## Strain along [001] under uniaxial stress required for a specified uniaxial stress in SnSe2O6 (Pa-3)

At which strain along [001] under uniaxial stress does the uniaxial stress of SnSe2O6 (Pa-3) come to 0.160 GPa, within 0.040 GPa? Calculations with PBEsol in VASP 6.6.1 answer this. Runs are available only at the following settings: -1.5, -0.75, +0.75 and +1.5 %.

The first run, at −0.75 %, gives −0.183 GPa.

The current value is too low. Since more stretching needs more tensile stress, the next run uses +0.75 %. It gives 0.179 GPa. The result meets the target of 0.160 GPa within tolerance. The search ends after two runs.